## Finding the strain along [001] under uniaxial stress that gives CuO (P4_2/mmc) a wanted volume per atom

Calculations with LAK in VASP 6.6.1 are used to determine the strain along [001] under uniaxial stress at which the volume per atom of CuO (P4_2/mmc) comes to 11.329 Å³, within a tolerance of 0.004 Å³. Runs can be made at -1.2, 0, +1.2 and +2.4 %, but not at values in between or beyond these.

We begin at +1.2 %, where the calculation yields 11.304 Å³. The result up to this point is too low. It is known that stretching a crystal usually gives it more volume, so the setting has to be shifted accordingly, and with +2.4 % the calculation gives 11.331 Å³. Since this is within the tolerance, no further runs are needed, and the search ends after two runs.